### Search over share of Pb replaced by Ge for a target lattice parameter a in SnPb3Se4 (Pm-3m)

Task for SnPb3Se4 (Pm-3m): tune the share of Pb replaced by Ge until the lattice parameter a hits 5.68 Å, within 0.02 Å. All runs use PBEsol in the unnamed code. The setup allows runs at 0, 33.3, 66.7 and 100 % and at no other settings.

Starting point 66.7 %. Result: 5.83 Å.

Above target, direction unknown. Second run at 100 %: 5.68 Å.

This meets the target of 5.68 Å, so no further runs are needed.